How biaxial strain in the (100) plane controls the band gap of Si2GeO6 (C222)

Goal of this search: a band gap of 4.1 eV for Si2GeO6 (C222), with a tolerance of 0.1 eV. The setting varied is biaxial strain in the (100) plane. Calculations use LDA in GPAW. Before these calculations, the crystal structures had been relaxed with another method, r2SCAN. The choice of settings is fixed. Calculations can be done at 0, +1.2, +2.4 and +3.6 %, and at no other values.

The first run, at 0 %, gives 4.6 eV.
At the end of the range, the first run gave a value that is too high. That leaves settings on one side only. Next is +2.4 %, which gives 4.3 eV.
Draw a straight line through the last two results. It hits the target at about +4.0 %. We run the nearest setting, +3.6 %, and get 4.1 eV.
Close enough. The target of 4.1 eV is reached, and the search ends after three runs.